Volume per atom screening of crystals that contain magnesium against a target value

Using VASP with PBE, the volume per atom is calculated for candidates from 10 crystals that contain magnesium, one at a time, until one reaches 26.35 Å³ within 0.60 Å³.

For each candidate, the mean atomic mass is available in advance, as follows.

```
candidate             structure  mean atomic mass (u)
RbMgF3         cubic perovskite                    33
MgZr3Si4                   Imm2                    51
Mg2Zn2TeSeS2                 Pm                    56
Mg3Si2SnN6                 P31m                    28
Er3Mg2Cr13                 R-3m                    68
SrMgTi2O6                  I4mm                    30
MgAl4CdO8                 F-43m                    27
NaLiMgC2O6                   R3                    16
Mg2Zn2HgTe5                 R3m                   102
Mg2Zn2Cd2Se5S              P3m1                    69
```

The choice is guided by earlier results for crystals that contain magnesium, in which a higher mean atomic mass usually accompanies a larger volume per atom. A first calculation, for Mg3Si2SnN6, returns 11.99 Å³. With the value below the target, a candidate with a higher mean atomic mass is needed, and Mg2Zn2Cd2Se5S (69 u) gives 26.12 Å³. With this the search is complete after two runs: this is the crystal required.